Screening crystals that contain antimony by minimum direct gap

Which of 9 crystals that contain antimony has a minimum direct gap of 0.262 eV, to within 0.060 eV? The minimum direct gap is calculated with PW91 in Quantum ESPRESSO, one candidate at a time. The structures had been relaxed beforehand with PBE. Each candidate's mean atomic mass is known beforehand. The values are as follows.

\begin{tabular}{lr}
\hline
candidate & mean atomic mass (u) \\
\hline
Al4GaIn2Sb7 (Imm2) & 89.97 \\
B4SbAsP2 (R3m) & 37.73 \\
Al2SbAs (R3m) & 62.66 \\
K3Sb (P6\_3/mmc) & 59.76 \\
Al4BiSb3 (P-4m2) & 85.27 \\
BaLa3Sb3S (P-6m2) & 118.93 \\
Al4SbAsP2 (R3m) & 45.82 \\
Li2BiSbF12 (P-1) & 35.79 \\
CoSb3 (Im-3) & 106.05 \\
\hline
\end{tabular}

In earlier results for crystals that contain antimony, the minimum direct gap was mostly smaller where the mean atomic mass was higher. This rule, limited to crystals that contain antimony, informs the selection.

The first candidate is Al4BiSb3, with a minimum direct gap of 0.708 eV.

That is too high, so next comes a crystal with a higher mean atomic mass: Al4GaIn2Sb7, at 89.97 u. It gives 0.244 eV.

Having found the crystal that meets the target, the search stops after two runs.